Finding the pressure that gives TaNbN2 (Pmm2) the wanted density

The aim is to find the pressure at which TaNbN2 (Pmm2) has a density of 11.922 g/cm³, to within 0.020 g/cm³. Each run uses LDA in VASP. Results can be obtained at 0, 5, 10 and 15 GPa, but not at intermediate settings.

A first calculation at 10 GPa yields 12.244 g/cm³.

So far the result is too high. It is known that pressure raises the density. The search therefore moves to 0 GPa, which gives 11.931 g/cm³. The search ends here, after two runs. The result is within the tolerance.